BN (P6_3/mmc): the strain along [1-100] under uniaxial stress at which a target minimum direct gap is reached

This page records a search for the strain along [1-100] under uniaxial stress that gives BN (P6_3/mmc) a minimum direct gap of 5.89 eV, within 0.01 eV. All runs were made with HSE06 in Quantum ESPRESSO 7.5. Prior to these calculations, the structures were relaxed with r2SCAN+rVV10. No settings other than 0, +1.2, +2.4 and +3.6 % are accessible for the runs.

The first run is made at +3.6 %, and 5.76 eV is obtained.
Too low a value was returned by the first run, made at an extreme setting. This left settings on a single side, of which +1.2 % was taken next. It gave 5.89 eV.
Since the tolerance is satisfied, the search stops at this point, after two runs.